**Volume per atom of ZrHf3O8 (P-4m2) as a function of biaxial strain in the (110) plane**

Search for the biaxial strain in the (110) plane that brings the volume per atom of ZrHf3O8 (P-4m2) to 10.46 Å³, within 0.02 Å³. The values are calculated with LDA in VASP. Runs can be made only at -0.8, 0, +0.8 and +1.6 %. Settings in between cannot be run.

A first calculation at 0 % yields 10.59 Å³.

Because stretching a crystal usually gives it more volume and the current value is too high, the next setting to try is -0.8 %. This yields 10.46 Å³. This lies within the tolerance. The search ends.